# Searching silicon-doped crystals for a target substitution energy

Search over 14 silicon-doped crystals for a substitution energy of 1.603 eV, within 0.200 eV. One PBEsol calculation per candidate, run in the unnamed plane-wave code.

Earlier calculations give the change in volume per atom of each candidate:

| candidate | crystal structure | defect | change in volume (%) |
|---|---|---|---|
| Sc2C | CdI2 type | Si-doped, cell of 27 atoms | 3.895 |
| Ge3N4 | P31c | Si-doped, cell of 28 atoms | -1.356 |
| Cu3SbSe4 | I-42m | Si-doped, cell of 32 atoms | -2.559 |
| Ti8C5 | R-3m | Si-doped, cell of 26 atoms | 3.668 |
| TiAl4Mo | Amm2 | Si-doped, cell of 36 atoms | -0.412 |
| MgGa3Ni4 | R-3m | Si-doped, cell of 32 atoms | -0.343 |
| V3Ge | Pm-3n | Si-doped, cell of 32 atoms | -0.429 |
| MgAlInSe4 | I-4 | Si-doped, cell of 56 atoms | 0.807 |
| Th4AsP3 | Im-3m | Si-doped, cell of 32 atoms | -0.030 |
| AlInB2P4 | Amm2 | Si-doped, cell of 32 atoms | -0.844 |
| Y2O3 | C2/m | Si-doped, cell of 45 atoms | 2.876 |
| CrMoCN | P-6m2 | Si-doped, cell of 32 atoms | 3.214 |
| AlGa3O6 | Cm | Si-doped, cell of 30 atoms | 0.621 |
| Sc2AlGaO6 | R3 | Si-doped, cell of 40 atoms | -1.002 |

The choice of candidates follows a trend seen earlier for silicon-doped crystals. Those with a larger change in volume per atom mostly have a higher substitution energy.

Si-doped Ti8C5 is calculated first and gives 3.615 eV. Above target. Next is Si-doped Y2O3, with a smaller change in volume per atom of 2.876 %: 10.137 eV. The result for Si-doped Y2O3 moved away from the target, against the rule of thumb. Change in volume per atom is not all that counts. The search continues. To bring the value down, Si-doped Ge3N4 is chosen for its smaller change in volume per atom (-1.356 %). Result: -2.367 eV. A straight line through the last two results puts the target at a change in volume per atom of about -0.012 %. Nearest remaining: Si-doped Th4AsP3 (-0.030 %), which gives 1.571 eV. The result is close enough to 1.603 eV, and the search ends with this crystal.